The question was which of 9 crystals that contain nitrogen had an effective hole mass of 0.41 mₑ, within 0.02 mₑ. We calculated the effective hole mass one candidate at a time, with PBEsol in Quantum ESPRESSO 7.5. The crystal structures had been relaxed with PBE before these calculations.

Each candidate had a minimum direct gap from previous calculations. These values are listed below.

| candidate | structure | minimum direct gap (eV) |
|---|---|---|
| Al2GaInN4 | P3m1 | 1.1 |
| GaN | wurtzite | 1.7 |
| Al5GaN6 | R3 | 3.5 |
| Al3GaIn2N6 | P3m1 | 1.0 |
| Al3GaIn2N6 | P31m | 1.4 |
| Mg4HfN4 | P-43m | 2.6 |
| ScInPN | P3m1 | 0.9 |
| BN | wurtzite | 8.1 |
| InBN2 | R3m | 0.8 |

Among crystals that contain nitrogen, a larger minimum direct gap had mostly gone with a larger effective hole mass in earlier results. We used this to choose.

1. A first calculation on ScInPN gave an effective hole mass of 0.31 mₑ.
2. Below the target. A crystal with a larger minimum direct gap was needed. We took GaN (1.7 eV), which gave 0.42 mₑ.

This crystal met the target of 0.41 mₑ. The search ended.